# Hf3Ni2Si3 (Cmcm): mean nearest-neighbour distance against biaxial strain in the (010) plane

Hf3Ni2Si3 (Cmcm): which biaxial strain in the (010) plane gives a mean nearest-neighbour distance of 2.4563 Å, to within 0.0010 Å? Calculations with PBEsol in SIESTA should answer this. We are restricted to -0.8, 0, +0.8 and +1.6 %. Any other setting cannot be run.

Began at -0.8 % and got 2.4307 Å. The result is too low, and stretching a crystal usually moves its atoms apart. Moved to +0.8 % accordingly, which gives 2.4468 Å. The last two runs, joined by a straight line, meet the target at roughly +1.74 %. Using +1.6 %, the nearest available, gives 2.4562 Å. The run at +1.6 %, with 2.4562 Å, is close enough to 2.4563 Å. Total: three runs.